The aim is to find, among 12 crystals of two elements, one with a minimum direct gap of 1.84 eV, to within 0.20 eV. The minimum direct gap is calculated with r2SCAN+D3(BJ) in the unnamed code, one candidate at a time. The geometries used were relaxed with r2SCAN in advance. Each candidate's mean atomic mass is known in advance:

| candidate | structure | mean atomic mass (u) |
|---|---|---|
| SiC | R3m | 20 |
| SnO2 | C2/m | 50 |
| Si3Ge11 | Cm | 63 |
| Nb2O5 | C2/m | 38 |
| TiO2 | Pnma | 27 |
| ZnAs | Pbca | 70 |
| ZnS | P3m1 | 49 |
| ZnS | R3m | 49 |
| CuP2 | P2_1/c | 42 |
| TiO2 | C2/m | 27 |
| Si3N4 | P6_3/m | 20 |
| ZrO2 | C2/m | 41 |

For crystals of two elements, earlier data link a higher mean atomic mass to a smaller minimum direct gap in most cases, and this steers the selection.

Candidate one is TiO2 (Pnma): 3.08 eV. That is too high. The next candidate has a higher mean atomic mass: ZrO2 (41 u), which gives 5.19 eV. The result for ZrO2 moved away from the target, against the rule of thumb, so the mean atomic mass is not all that counts. The search continues. As the value is above the target, Si3Ge11 is chosen next for its higher mean atomic mass of 63 u. It yields 1.07 eV. That is too low. The next candidate has a lower mean atomic mass: SnO2 (50 u), which gives 1.89 eV. Close enough to 1.84 eV, so this crystal is the one looked for.